This search goes through 10 films with (010) faces that contain oxygen for a band gap of 1.89 eV, within 0.10 eV. WC calculations in SIESTA 5.4.2 treat one candidate at a time.

Each candidate's mean nearest-neighbour distance is already known from earlier calculations, as listed below.

```
candidate	crystal structure	film	mean nearest-neighbour distance (Å)
YScO3(010)	P2_1/m	7.5 Å	2.0656
PbCO3(010)	Pnma	5.2 Å	1.5289
Si3Sn3Se2O10(010)	–	10 Å, Se at the surface	1.9106
Si3Sn3S2O10(010)	–	10 Å, S at the surface	1.9035
La3B3Se2O7(010)	–	8 Å, Se at the surface	1.6608
SnSiO4(010)	Cmmm	9.7 Å	1.8604
LaBO3(010)	–	8 Å, O at the surface	1.5779
Cd2Ag3BiO6(010)	C2/m	15.2 Å	2.1043
La3B3S2O7(010)	–	8 Å, S at the surface	1.6449
HfWO4(010)	Pmmm	17.1 Å	1.9979
```

Among films with (010) faces that contain oxygen, a larger mean nearest-neighbour distance has mostly gone with a smaller band gap in earlier results. The choice follows this trend.

The search starts with SnSiO4(010), which gives 1.00 eV.

Below the target. La3B3Se2O7(010) has a smaller mean nearest-neighbour distance, 1.6608 Å, and gives 1.64 eV.

The last two results, joined by a straight line, reach the target at a mean nearest-neighbour distance of about 1.5828 Å. Of those left, LaBO3(010) (1.5779 Å) is closest. It gives 3.80 eV.

A linear estimate from the last two results gives a mean nearest-neighbour distance of about 1.6512 Å. The closest remaining candidate is La3B3S2O7(010), with 1.6449 Å. It gives 2.02 eV.

The search for 1.89 eV ends without a match. Results so far and the search rule point to a mean nearest-neighbour distance between 1.6449 Å and 1.6608 Å. None of the remaining candidates lies there. Of all four runs, the one for La3B3S2O7(010) came closest, at 2.02 eV.